# Finding the strain along [001] under uniaxial stress at which Co2Ni (Cm) reaches a target volume per atom

The aim of this search is to find the strain along [001] under uniaxial stress at which the volume per atom of Co2Ni (Cm) reaches 10.388 Å³, within 0.006 Å³. Each setting is checked by a calculation with PBEsol in VASP 6.6.1. Runs are possible only at the following settings: 0, +1, +2 and +3 %.

At 0 %, the starting point, the result is 10.345 Å³. The latest result is too low. The next setting is taken from the side indicated by the fact that stretching a crystal usually gives it more volume, so the search proceeds to +2 %, where the value is 10.429 Å³.

Following a straight line through the previous two runs, the target should lie near +1.0 %. The nearest setting that can be used is +1 %, and it yields 10.386 Å³. This meets the target within the allowed tolerance, and the search ends with three runs in total.